Objective: identify which of 9 crystals of space group P321 has a formation energy of -0.9926 eV/atom, within 0.0500 eV/atom. The formation energy is calculated for one candidate at a time with PET-OMat-S in UPET.

Values of volume per atom for all candidates are available from earlier calculations and are given in the table.

| candidate | volume per atom (Å³) |
|---|---|
| Si3SnC2 | 14.82 |
| LiAu2H6 | 9.43 |
| LiIn2H6 | 11.99 |
| Ta5NbCo2S12 | 16.92 |
| Ta3Nb3Co2S12 | 16.99 |
| Al10WMo | 15.39 |
| LiCu2H6 | 7.09 |
| Fe4Co3Ni3Pd2 | 11.39 |
| LiAg2H6 | 9.18 |

Among crystals of space group P321, a larger volume per atom has mostly gone with a lower formation energy in earlier results. The next candidate is chosen on this basis.

1. The first candidate is LiIn2H6. Its formation energy is 0.1712 eV/atom.
2. Above target. Selecting a larger volume per atom: Ta3Nb3Co2S12, volume per atom 16.99 Å³, result -1.0035 eV/atom.

This crystal meets the criterion, which concludes the search.